This section identifies which of 12 crystals of three elements reaches a heat capacity at 300 K of 24.1 J/(K·mol of atoms) to within 0.3 J/(K·mol of atoms). Each candidate is calculated in turn with PET-OMAD-S in UPET 0.3.1. For each candidate, the mean nearest-neighbour distance from earlier calculations is given below.

```
candidate,structure,mean nearest-neighbour distance (Å)
TiAl3N4,Pm-3m,2.049
Al4Sb3As,P3m1,2.586
Al2SbAs,P-4m2,2.532
Li2AlPd,F-43m,2.613
CoRuSi2,P4/mmm,2.432
Sc2NiPd,Heusler,2.772
Zn2BeS3,P3m1,2.203
AlCuRu,half-Heusler,2.427
KLiS,P4/nmm,2.726
CoNi3Si8,Pm-3m,2.307
SrGa2H2,P-3m1,1.867
LiCdAs,half-Heusler,2.700
```

For crystals of three elements, earlier results indicate that the heat capacity at 300 K is mostly higher where the mean nearest-neighbour distance is larger. This trend guides the search.

We start with Al4Sb3As, which gives 22.7 J/(K·mol of atoms).

Being below the target, the result calls for a larger mean nearest-neighbour distance. The next candidate, Sc2NiPd at 2.772 Å, gives 24.3 J/(K·mol of atoms).

The search is thus complete after two runs, with this crystal as the result.